The question considered here is the strain along a shortest lattice vector under uniaxial stress at which WMoO6 (single layer) attains a band gap of 1.012 eV, with a tolerance of 0.020 eV. Calculations with PBE, carried out in VASP, are used to answer it. Calculations are available only at -2.4, -1.2, 0, +1.2 and +2.4 %.

The first run, at 0 %, gives 1.251 eV. The value is higher than the target. To establish which way to proceed, a second calculation is performed at +2.4 %, which yields 1.024 eV. The result meets the target of 1.012 eV within the tolerance, so the search stops after two runs.